**Choice of pressure for a target band gap in Al3Ga2P5 (I-4m2)**

We look for the pressure at which Al3Ga2P5 (I-4m2) has a band gap of 2.19 eV, within 0.01 eV. The runs use HSE06 in VASP. The geometries come from an earlier relaxation with PBE. The set of settings for which results can be obtained is limited to 0, 1.5, 3, 4.5 and 6 GPa.

A first calculation at 1.5 GPa returns 2.26 eV. This is too high. One run does not show which way to go, so a second run is made at 4.5 GPa. It gives 2.19 eV. The deviation from the target 2.19 eV is within the tolerance. The search ends here.